## The thickness of a film with (110) faces at which GaSb (zinc blende) reaches the wanted ionisation energy

In this part we want to find the thickness of a film with (110) faces at which the ionisation energy of GaSb (zinc blende) reaches 4.839 eV, within 0.020 eV. To answer this we ran calculations with TPSS in VASP. The geometries were relaxed first, using PBE, and then kept fixed for these calculations. Only the settings 4.4, 8.8, 13.2 and 17.6 Å were possible for the runs.

At 8.8 Å, the result is 4.539 eV.

The value is below the target, but from a single run we do not know in which direction to move. A second run at 13.2 Å gives 4.483 eV.

The direction was wrong. On the other side, at 4.4 Å, the result is 4.842 eV.

This is close enough to 4.839 eV, and we are done after three runs.